This brief seeks the thickness of a film with (110) faces that brings the band gap of InAgSe2 (I-42d) to 1.08 eV within 0.02 eV, using PBEsol+D3(BJ)-ATM in the unnamed code. Calculations are restricted to 6.4, 8.6, 10.7 and 12.9 Å, with no values in between.

Starting at 10.7 Å gives 0.96 eV.

The value is too low. With only one run the direction is unknown, so a second run follows at 8.6 Å, giving 1.09 eV. This is within the tolerance, so the search ends.